# Finding the biaxial strain in the (0001) plane that gives BiFeO3 (R3c) a target mean nearest-neighbour distance

For BiFeO3 (R3c), the mean nearest-neighbour distance should come to 2.015 Å, within 0.001 Å. Calculations with PBEsol in VASP 6.6.1 determine the biaxial strain in the (0001) plane needed. Calculations are available only at the following settings: -0.75, 0, +0.75 and +1.5 %.

Starting at 0 %, the run gives 2.011 Å. So far the result is too low. It is known that stretching a crystal usually moves its atoms apart. The search therefore continues with +1.5 % and obtains 2.019 Å. From the last two runs, a linear estimate gives about +0.75 %. The closest available setting, +0.75 %, yields 2.015 Å. That falls within the tolerance, which ends the search. It took three runs in total.

The table below lists every run described above, in the order in which it was made.

| strain (%) | mean nearest-neighbour distance (Å) |
|---|---|
| 0 | 2.011 |
| 1.5 | 2.019 |
| 0.75 | 2.015 |